A screen of crystals of three elements by volume per atom

The question here is which of 11 crystals of three elements reaches a volume per atom of 26.2 Å³, within 0.9 Å³. Candidates are calculated one after the other with PBE, using CP2K 2026.2.

The following table shows the mean atomic mass of all candidates, known in advance.

| candidate | structure | mean atomic mass (u) |
|---|---|---|
| Hf3SiO8 | Cmmm | 58 |
| CdHgS2 | P-4m2 | 94 |
| Zn2SeS | Cm | 60 |
| In3SbAs2 | I-4m2 | 103 |
| ZrHfN2 | Pmmn | 74 |
| Ge2Bi2Te5 | Cm | 133 |
| ZrTiSi4 | Pmmn | 42 |
| CsSb2Se6 | Fd-3m | 94 |
| SiGeSn | Cm | 73 |
| BaZrO3 | cubic perovskite | 55 |
| ZrTaAl2 | P4/mmm | 82 |

Earlier results for crystals of three elements show that those with a higher mean atomic mass mostly have a larger volume per atom. This guides the choice of candidates. The first candidate is ZrTaAl2, and its volume per atom comes out as 18.0 Å³. Too low, so the next choice is In3SbAs2, whose mean atomic mass is higher (103 u). The result is 32.1 Å³. The last result is too high, so a crystal with a lower mean atomic mass is next: CdHgS2, whose mean atomic mass is 94 u. It gives 26.7 Å³. This crystal meets the target of 26.2 Å³, which ends the search.